Target: a uniaxial stress of −0.92 GPa for V6SiGe (Pm-3), within 0.20 GPa. The setting varied is strain along [001] under uniaxial stress, and each run uses PBE in VASP. The choice of setting is confined to -1, -0.5, +0.5 and +1 %.

First run: 0.87 GPa at +0.5 %.

Current value: too high. As more stretching needs more tensile stress, the search turns to −1 %, which returns −1.93 GPa.

By a linear estimate the target lies at about −0.46 %. The nearest setting is −0.5 %, and it returns −0.92 GPa.

This is within the tolerance, so the search ends.